To find a crystal among 11 silicon-doped crystals that contain phosphorus with a substitution energy of 0.715 eV (within 0.060 eV), candidates were calculated one after another at the LDA level using VASP 6.6.1. Table entries below give the change in volume per atom of each candidate as known from earlier calculations.

```json
[
  {"candidate": "In6As5P", "crystal structure": "C222", "defect": "Si-doped, cell of 24 atoms", "change in volume (%)": -0.6},
  {"candidate": "Al4Ga2As5P", "crystal structure": "P3m1", "defect": "Si-doped, cell of 36 atoms", "change in volume (%)": 0.1},
  {"candidate": "Ga3AsPN", "crystal structure": "P3m1", "defect": "Si-doped, cell of 24 atoms", "change in volume (%)": 0.2},
  {"candidate": "Hf2Ru2AsP", "crystal structure": "P-6", "defect": "Si-doped, cell of 36 atoms", "change in volume (%)": -0.2},
  {"candidate": "AlInAsP", "crystal structure": "R3m", "defect": "Si-doped, cell of 28 atoms", "change in volume (%)": -2.4},
  {"candidate": "Al2PN", "crystal structure": "P3m1", "defect": "Si-doped, cell of 36 atoms", "change in volume (%)": 3.5},
  {"candidate": "CeOs4P12", "crystal structure": "Im-3", "defect": "Si-doped, cell of 34 atoms", "change in volume (%)": 0.3},
  {"candidate": "Mg2SnPCl3", "crystal structure": "P4/mmm", "defect": "Si-doped, cell of 28 atoms", "change in volume (%)": 0.6},
  {"candidate": "B2PN", "crystal structure": "R3m", "defect": "Si-doped, cell of 28 atoms", "change in volume (%)": 0.0},
  {"candidate": "In2SbP", "crystal structure": "P3m1", "defect": "Si-doped, +0.5% biaxial strain in the (0001) plane, cell of 36 atoms", "change in volume (%)": -0.4},
  {"candidate": "AlGa4P5", "crystal structure": "R3m", "defect": "Si-doped, cell of 30 atoms", "change in volume (%)": 0.7}
]
```

Among silicon-doped crystals that contain phosphorus, a larger change in volume per atom has mostly gone with a higher substitution energy in earlier results, and the choice of candidates is guided by this.

The search starts with Si-doped Ga3AsPN, which yields a substitution energy of 1.573 eV.

Being too high, this led us to a candidate with a smaller change in volume per atom, namely Si-doped In6As5P (-0.6 %), for which the calculation gives 1.394 eV.

With the result above the target, we turned to Si-doped AlInAsP, whose change in volume per atom of -2.4 % is smaller, and found 0.737 eV.

This matches the target of 0.715 eV within the tolerance, so this crystal is the one in question.